### A screen of crystals that contain silver for a chosen transverse speed of sound

Using PET-OMat-S in UPET, the transverse speed of sound was computed candidate by candidate to find, among 10 crystals that contain silver, one at 1.477 km/s within 0.030 km/s. The following table lists the candidates together with their volume per atom, taken from earlier calculations.

```
candidate          volume per atom (Å³)
NiAg2Ru (P4/mmm)                  14.96
ZnAg2SiSe4 (I-4)                  24.91
Al3CuAg (P3m1)                    16.57
NaAgSe (P4/nmm)                   22.38
CrAgS2 (R3m)                      18.50
Ag2HgSnSe2S2 (C2)                 27.16
CdAg2SnSe4 (Aem2)                 29.36
AlInAg2Se4 (P2_1)                 27.52
Co2Ag (CdI2 type)                 13.28
InNiAgPd (P3m1)                   16.71
```

Earlier results for crystals that contain silver showed that those with a larger volume per atom mostly had a lower transverse speed of sound. This trend guided the choice of candidates.

1. For ZnAg2SiSe4, calculated first, the transverse speed of sound came out as 1.830 km/s.
2. The result exceeded the target, so a candidate with a larger volume per atom was calculated next. For AlInAg2Se4, with 27.52 Å³, the result was 1.607 km/s.
3. From a straight line through the two latest results, the target was expected near a volume per atom of 29.04 Å³. We therefore calculated CdAg2SnSe4, with 29.36 Å³, and obtained 1.478 km/s.

This value fell within the tolerance, so the crystal was accepted and the search was concluded.